### Finding the pressure at which AlGa2In3P6 (Pm) reached a chosen volume per atom

For AlGa2In3P6 (Pm), the pressure was varied to bring the volume per atom to 21.66 Å³, within 0.07 Å³. Each run was a PET-OMAD-S+D3(BJ) calculation in UPET. The only settings at which runs could be carried out were 0, 1.5, 3 and 6 GPa.

A first run was made at 0 GPa. It gave 22.05 Å³.

At this point the value was too high. From physics, pressure lowers the volume per atom. Following this, 3 GPa was run next and gave 21.27 Å³.

A linear estimate from the last two runs put the target at about 1.5 GPa. The closest setting available was 1.5 GPa, and the run there gave 21.64 Å³.

This was within the tolerance of the target, so the search ended.